### Which of the crystals of space group P4/mmm has the wanted net spin moment per atom

Task: among 9 crystals of space group P4/mmm, identify one whose net spin moment per atom is 1.65 μB to within 0.06 μB. The net spin moment per atom is obtained with PBE+rVV10L calculations in VASP 6.6.1, one crystal at a time. We begin with the density of states near the Fermi level of each candidate, known from earlier calculations.

| candidate | DOS within 0.2 eV of the Fermi level (states/eV per atom) |
|---|---|
| FeNi | 0.63 |
| Mn2FeNi | 0.92 |
| Ca2FeCuO4 | 0.36 |
| Fe6NiPt | 0.92 |
| FePt | 0.66 |
| Co6NiPt | 1.13 |
| Mn2FePt | 0.88 |
| Mn2FeCo | 0.98 |
| HfMoSe4 | 0.48 |

We are guided by earlier results for crystals of space group P4/mmm: where the density of states near the Fermi level is higher, the net spin moment per atom is mostly larger as well.

We begin with Mn2FeCo, which gives 1.76 μB.

Too high, so Mn2FeNi is tried next, with its lower density of states near the Fermi level of 0.92 states/eV per atom. Result: 1.90 μB.

Mn2FeNi does not follow the rule of thumb: its result lies further from the target. Other factors besides the density of states near the Fermi level matter, and we continue. Since the value exceeds the target, we choose a lower density of states near the Fermi level: Mn2FePt (0.88 states/eV per atom), which gives 1.76 μB.

Since the value exceeds the target, we choose a lower density of states near the Fermi level: FePt (0.66 states/eV per atom), which gives 1.63 μB.

The result agrees with the target of 1.65 μB within the tolerance, so this is the crystal sought.